We seek the share of Ni replaced by Cu at which Co3Ni5 (P2/m) has a bulk modulus of 179.9 GPa, within 2.0 GPa. The calculations use EAM in LAMMPS. Only the following settings can be computed: 0, 20, 60, 80 and 100 %.

A run at 20 % comes first. It returns 174.1 GPa. The value lies below the target. The direction is not yet known. So we try 60 %, which gives 159.2 GPa.

A straight line through the last two runs reaches the target at about 4 %. The nearest available setting is 0 %. It gives 179.5 GPa. The target of 179.9 GPa is met within the tolerance. The search stops here.